In this section I look among 11 crystals of space group P3m1 for one whose effective hole mass is 2.01 mₑ, to within 0.02 mₑ. Each candidate was calculated in turn with LDA, using CP2K 2026.2. I did not relax the structures with the method used for the properties but beforehand, with PBE. Earlier calculations provide the minimum direct gap of every candidate, and I collect them here.

| candidate | minimum direct gap (eV) |
|---|---|
| ScAl2InN4 | 1.64 |
| YAl3B2N6 | 2.51 |
| Mg8TeSe3S4 | 0.91 |
| YAlN2 | 2.41 |
| Zn2Cd4Se3S3 | 0.32 |
| VGaC2 | 1.19 |
| Al2GaN3 | 2.78 |
| YAl2BN4 | 1.99 |
| Mg3Zn2CdO6 | 0.70 |
| ZnPb2Te2S | 0.78 |
| B3P2N | 0.70 |

In earlier results for crystals of space group P3m1, the minimum direct gap and the effective hole mass have mostly risen together, a larger minimum direct gap going with a larger effective hole mass. I follow this trend in picking the next candidate.

The search starts with Mg3Zn2CdO6. Its effective hole mass is 0.98 mₑ. Too low. The next choice is therefore YAlN2, with a larger minimum direct gap of 2.41 eV. Its result is 2.01 mₑ. I stop here, since this crystal meets the target of 2.01 mₑ.